This section determines the share of In replaced by Al for which the lattice parameter b of In2AsP (Cm) is 4.0297 Å within 0.0200 Å. All runs use PBE in GPAW 26.7.0. Runs are available at 0, 16.7, 66.7, 83.3 and 100 % and at no intermediate or further settings.

The first run, at 16.7 %, gives 4.2243 Å.
The value is above the target, and the direction of change is not yet known, so a second run is done at 66.7 %, giving 4.0696 Å.
A linear estimate from the last two results gives about 80 %. The closest setting that can be used is 83.3 %, and it gives 4.0246 Å.
Since this is close enough to 4.0297 Å, the search is complete.